## The biaxial strain in the (001) plane that gives SrCaTi2O6 (P4mm) a chosen volume per atom

The volume per atom of SrCaTi2O6 (P4mm) should come to 11.950 Å³, within 0.020 Å³. The biaxial strain in the (001) plane that achieves this is sought with PBEsol in Quantum ESPRESSO. At 0, +1.2, +2.4 and +3.6 % a run is possible, and at no other setting.

Starting at 0 % yields 11.659 Å³.

The value so far is too low. Since stretching a crystal usually gives it more volume, the next setting is +2.4 %. It gives 11.959 Å³.

Close enough to 11.950 Å³. The search stops after two runs.

Between the runs, exactly 11.950 Å³ would fall near +2.33 %.